In this protocol the pressure is varied until the lattice parameter a of Bi2AsSeCl (I-4m2), calculated with r2SCAN in VASP, matches 4.5743 Å within 0.0030 Å. Runs are available at 0, 0.5, 1 and 2 GPa and at no other setting.

The search opens with a run at 0 GPa, which gives 4.5979 Å. As the current result is too high and pressure usually shortens the lattice parameters, the search continues on the side this indicates, with 1 GPa. That run gives 4.5669 Å. The target is enclosed by the values at 0 GPa and 1 GPa. A run at the intermediate setting 0.5 GPa gives 4.5820 Å. No available setting meets the tolerance. The target of 4.5743 Å lies between the results for the neighbouring settings 0.5 GPa and 1 GPa, but neither comes close enough. The closer of the two is 1 GPa, with 4.5669 Å, and a straight line between the two results reaches the target at about 0.75 GPa.